### Sifting through crystals that contain zinc in pursuit of a given band gap

We look for a crystal with a band gap of 0.7 eV, within 0.1 eV, among 12 crystals that contain zinc, calculating one candidate after another with PBE+D3(BJ) in Quantum ESPRESSO 7.5. Each structure had first been relaxed with PBEsol, a separate method from that used for the calculations themselves.

For every candidate, the mean atomic mass is known in advance:

```json
[
  {"candidate": "ZnHgTeS (P3m1)", "mean atomic mass (u)": 106},
  {"candidate": "ZnCdGe2O6 (R3)", "mean atomic mass (u)": 42},
  {"candidate": "MgZnCdO3 (P3m1)", "mean atomic mass (u)": 42},
  {"candidate": "MgZn3Se2S2 (P3m1)", "mean atomic mass (u)": 55},
  {"candidate": "MgZn2CdS4 (Pm)", "mean atomic mass (u)": 49},
  {"candidate": "ZnGeN2 (R3m)", "mean atomic mass (u)": 42},
  {"candidate": "ZnGeAsP (P3m1)", "mean atomic mass (u)": 61},
  {"candidate": "ZnSnAs2 (I-42d)", "mean atomic mass (u)": 83},
  {"candidate": "BaZn2As2 (I4/mmm)", "mean atomic mass (u)": 84},
  {"candidate": "ZnAl2O4 (spinel)", "mean atomic mass (u)": 26},
  {"candidate": "ZnSe2 (Pa-3)", "mean atomic mass (u)": 74},
  {"candidate": "MgZn2O3 (P3m1)", "mean atomic mass (u)": 34}
]
```

For crystals that contain zinc, past results indicate that the mean atomic mass and the band gap tend to move in opposite directions. A higher mean atomic mass therefore points to a smaller band gap, which informs the next choice.

The first candidate is ZnCdGe2O6, with a band gap of 2.0 eV. Since the value is above the target, a crystal with a higher mean atomic mass comes next. ZnSe2, whose mean atomic mass is 74 u, yields 0.7 eV. With that result, the search has found its crystal, after two runs.